We wanted to find the biaxial strain in the (001) plane at which CaLi2GeO4 (I-42m) had a volume per atom of 11.186 Å³, give or take 0.020 Å³. For that we ran PBEsol in VASP. Only the settings 0, +1.5, +3 and +4.5 % are admissible for the calculations.

To begin with we ran at +1.5 %, and the result was 10.879 Å³. At this point the value was too low. We knew that stretching a crystal usually gives it more volume, so we moved to +3 %, which gave 11.020 Å³.

A straight line through the last two runs reached the target at about +4.8 %. The nearest setting available was +4.5 %, and it gave 11.191 Å³. This was close enough to 11.186 Å³, so no further runs were needed.